Among 14 crystals that contain niobium, a crystal with an electronic permittivity of 7.92 is sought, within a tolerance of 0.10. Each candidate is calculated in turn, with PBEsol in VASP. The table below lists the minimum direct gap of the candidates, taken from previous calculations.

```
candidate     structure  minimum direct gap (eV)
NbAlO4            I-4m2                    1.859
LaNbSi2O8         I-4m2                    2.462
NbBiO4             Cmmm                    1.345
NbAlF8             Amm2                    4.310
MgTaNbO6         P4_2nm                    2.552
NbInO4            P-4m2                    2.333
TaNbBi2O8            P2                    2.372
Ba2ScNbO6          Amm2                    1.498
NbAlO4             Pbcn                    2.836
Sr2NbAlO6         Fm-3m                    3.031
NbFeAs     half-Heusler                    1.321
NaNbO3             Pnma                    2.030
Cs2TaNbO6         Fm-3m                    1.523
Na2TaNbO6          Pmm2                    2.096
```

Previous results for crystals that contain niobium point to an opposing tendency, namely that a larger minimum direct gap mostly accompanies a lower electronic permittivity. This informs the choice.

The search began with Cs2TaNbO6. Its electronic permittivity came out as 7.00. Too low. Following the rule of thumb, NbFeAs was chosen next for its smaller minimum direct gap of 1.321 eV, and it gave 22.87. Drawing a straight line through the previous two results pointed to a minimum direct gap of about 1.511 eV. Among those left, Ba2ScNbO6 (1.498 eV) was closest. Its result was 5.17. As the value is too low, the search moved to a smaller minimum direct gap, choosing NbBiO4 (1.345 eV). The calculation gave 7.92. This identifies the crystal in question, and no further candidates were examined.